Target: a change in volume per atom of −3.028 % for Pd2Si (P6_3/mmc), within 0.100 %, set by pressure. Runs use r2SCAN in VASP. The choice of setting is restricted to 1.5, 3, 4.5 and 6 GPa.

Starting at 3 GPa gives −1.623 %.

Since the result is too high and the direction is not yet known, a second run at 1.5 GPa follows, giving −0.833 %.

The last two runs, joined by a straight line, reach the target at about 5.7 GPa. The run at 6 GPa, the nearest setting, yields −3.086 %.

This meets the target within the tolerance, and no further runs are needed.